The aim was to find the strain along [001] under uniaxial stress at which the mean nearest-neighbour distance of V3Mn (Cmmm) reached 2.4514 Å, within 0.0010 Å. This was answered with PBE calculations in VASP 6.6.1. No runs were possible between or beyond the listed settings, which were -1.2, 0, +1.2 and +2.4 %.

A first run at 0 % gave 2.4619 Å.

With the value so far too high, the search moved to the side indicated by the physics, because stretching a crystal usually moves its atoms apart. The run at -1.2 % gave 2.4511 Å. This was within the tolerance, and the search ended after two runs.